At what biaxial strain in the (100) plane does the maximum zone-centre phonon frequency without LO shift of MgWS4 (P2/c) come to 460 cm⁻¹, give or take 1 cm⁻¹? This search answers the question with r2SCAN calculations run in the unnamed code. Runs are available at -4.5, -3, -1.5 and 0 % and at no other settings.

At 0 %, the starting point, the calculation yields 456 cm⁻¹.

With the starting setting at the edge of what is available and its result below the target, the search can only proceed in one direction. It moves to -3 %, where the calculation returns 463 cm⁻¹.

From the last two results, a linear estimate places the target at roughly -1.7 %. The run at -1.5 %, the nearest available setting, yields 460 cm⁻¹.

With this result inside the tolerance, we stop after three runs.